At which biaxial strain in the (001) plane does the density of ZnNi (P4/mmm) reach 8.633 g/cm³, within 0.008 g/cm³? I answer this question with calculations using PBE in GPAW. Calculations are available only at the following settings: -2.4, -1.6, -0.8 and 0 %.

A first calculation at -1.6 % yields 8.618 g/cm³. It is known that stretching a crystal usually lowers its density. With the current value too low, this points me towards -2.4 %, where the result is 8.659 g/cm³. No setting meets the tolerance. The target of 8.633 g/cm³ lies between the results for -2.4 % and -1.6 %, two neighbouring settings, but neither comes close enough. The nearer of the two is -1.6 %, with 8.618 g/cm³, and a straight line between the two results reaches the target at about -1.89 %.